### Setting the volume per atom of W3MoO12 (P4mm) through the biaxial strain in the (001) plane

At what biaxial strain in the (001) plane does the volume per atom of W3MoO12 (P4mm) come to 14.513 Å³, within 0.040 Å³? The runs below, done with PET-OMat-S in UPET, answer this. Keep in mind that we can run it at -2, -1, 0, +1 and +2 %, and at no other setting.

The first run was at 0 %, with a result of 14.317 Å³.
The value so far is too low. Since stretching a crystal usually gives it more volume, the next setting belongs on the side that corrects this, so I tried +1 %, which gives 14.501 Å³.
That meets the target within the tolerance, so there was no need to go further. In all, the search used two runs.